The aim is to find, among 10 crystals with the zinc-blende structure, one with a band gap of 1.5 eV, within 0.1 eV. Candidates are calculated one by one with LDA in PySCF 2.15.1. The crystal structures were relaxed beforehand with PBEsol. The candidates and their known mean atomic masses:

```
candidate  mean atomic mass (u)
CdSe                      95.69
GeC                       42.32
InP                       72.90
AlP                       28.98
ZnO                       40.69
SiGe                      50.36
NbN                       53.46
GaP                       50.35
SiSn                      73.40
CdTe                     120.00
```

The choice draws on earlier results for crystals with the zinc-blende structure: there, a higher mean atomic mass usually comes with a smaller band gap.

The search starts with GeC, which gives 1.8 eV.

The value exceeds the target, which points to a higher mean atomic mass. NbN, with 53.46 u, gives 0.0 eV.

The value falls short of the target, which points to a lower mean atomic mass. GaP, with 50.35 u, gives 1.5 eV.

This is the crystal the search was looking for.